Which of 9 crystals of space group Pmc2_1 that contain phosphorus has a lattice parameter a of 3.89 Å, within 0.02 Å? We calculate the lattice parameter a for one candidate at a time with PET-MAD-S 1.6+D3(BJ) in UPET.

Below we list the mean atomic mass, which is already available for all candidates.

| candidate | mean atomic mass (u) |
|---|---|
| KGe3P3 | 49.99 |
| GaInSbP | 84.32 |
| Ga2PN | 46.11 |
| GaInAsP | 72.61 |
| GaAlP2 | 39.66 |
| B2PN | 16.65 |
| Ga2AsP | 61.34 |
| AlInP2 | 50.94 |
| Al2PN | 24.74 |

The choice is guided by earlier results for crystals of space group Pmc2_1 that contain phosphorus: those whose mean atomic mass is higher mostly have a lattice parameter a that is larger.

Starting with B2PN, the calculation gives 2.85 Å. The value falls short, so we move to GaInAsP, with a higher mean atomic mass of 72.61 u, and obtain 4.05 Å. The last two results, joined by a straight line, suggest a mean atomic mass of about 65.15 u. The closest remaining match is Ga2AsP, with 61.34 u, giving 3.89 Å. This crystal fits the target of 3.89 Å, which ends the search.